At what share of Sn replaced by Ge does Sn2Te (P2_1/m) have a Young's modulus of 40.74 GPa, within 0.70 GPa? This is determined by calculation, using rVV10 in the unnamed code. Only the settings 0, 37.5, 50, 87.5 and 100 % are available for calculation.

We began at 87.5 %, which gives 44.93 GPa. This is too high, and a single run does not show which way to go, so a second run was made at 37.5 %. It gives 37.67 GPa. The last two runs, joined by a straight line, point to about 59 %. The run at 50 %, the nearest available, gives 40.34 GPa. This is within tolerance of the target, so the search ends after three runs.